The aim is to identify the strain along [110] under uniaxial stress for which the volume per atom of ZnGa2O4 (spinel) equals 10.454 Å³ to within 0.010 Å³. This is addressed by calculations with the unnamed code at the PBEsol level. The set of settings for which runs are possible is limited to -1.5, 0, +1.5 and +3 %.

The initial run is performed at -1.5 % and gives 10.295 Å³.

Because stretching a crystal usually gives it more volume, and the current value is too low, the search was moved to +1.5 %. There, 10.418 Å³ was obtained.

A linear estimate from the last two runs places the target at about +2.4 %. The calculation is therefore performed at +3 %, the closest available setting, and yields 10.477 Å³.

Between the neighbouring settings +1.5 % and +3 %, the calculated values enclose the target of 10.454 Å³, yet neither is close enough to it. Of the two, +3 % is closer, giving 10.477 Å³. The target is estimated by linear interpolation to be reached near +2.4 %.

In the following table, every run described above is reported in the order of execution.

| strain (%) | volume per atom (Å³) |
|---|---|
| -1.5 | 10.295 |
| 1.5 | 10.418 |
| 3 | 10.477 |